Which of 11 crystals of space group Pm-3m has a transverse speed of sound of 3.386 km/s, within 0.070 km/s? The transverse speed of sound is calculated with SevenNet-0 in SevenNet, one candidate at a time.

From earlier calculations, the candidates have the following values of mean nearest-neighbour distance:

\begin{tabular}{lr}
\hline
candidate & mean nearest-neighbour distance (Å) \\
\hline
Al4As3P & 2.6234 \\
In8Ag3Au & 2.9069 \\
AlCo3C & 2.0153 \\
MgZn3Se4 & 2.7078 \\
Mg3CdN & 2.3892 \\
Bi & 3.2794 \\
Ca4Te3Se & 3.1552 \\
Mn4Co8PbSb3 & 2.5808 \\
NaLi3I4 & 3.0813 \\
Pb4Se3S & 3.0838 \\
Hf3AlC & 2.4295 \\
\hline
\end{tabular}

The search is guided by a trend seen in earlier results for crystals of space group Pm-3m: where the mean nearest-neighbour distance is larger, the transverse speed of sound is mostly lower. For the first candidate, Hf3AlC, the transverse speed of sound comes out as 2.070 km/s. The value is too low. With a smaller mean nearest-neighbour distance of 2.0153 Å, AlCo3C is next and gives 3.413 km/s. This is the crystal that was looked for, and the search stops here.